Finding the share of N replaced by P that gives YAl3N4 (Cm) a target volume per atom

The aim is to find the share of N replaced by P at which YAl3N4 (Cm) has a volume per atom of 13.2 Å³ (tolerance 0.4 Å³). Calculations were run with PBEsol in VASP. The available settings are limited to 0, 25, 50, 75 and 100 %.

A first calculation at 25 % returns 14.0 Å³. As the result exceeds the target and one run cannot indicate the way to go, a further calculation is done at 0 %, with a result of 12.2 Å³. Between the neighbouring settings 0 % and 25 % the result passes through 13.2 Å³, but no available setting lands within the tolerance. The best is 25 %, which gave 14.0 Å³. By linear interpolation the target would be reached at about 14 %.